For LiSiNO (Pca2_1), we search for the thickness of a film with (100) faces that brings the band gap to 3.513 eV. A result within 0.003 eV counts as a match. The method is PBE, and the program is SIESTA 5.4.2. The runs are limited to 5.2, 7.9, 10.5 and 13.1 Å.

The first run is at 5.2 Å. It gives 3.506 eV. The search started at one end of the range, and the result was too low. That leaves only the settings on one side. I chose 7.9 Å for the next run. The result was 3.513 eV. That is close enough to the target of 3.513 eV. The search stops here.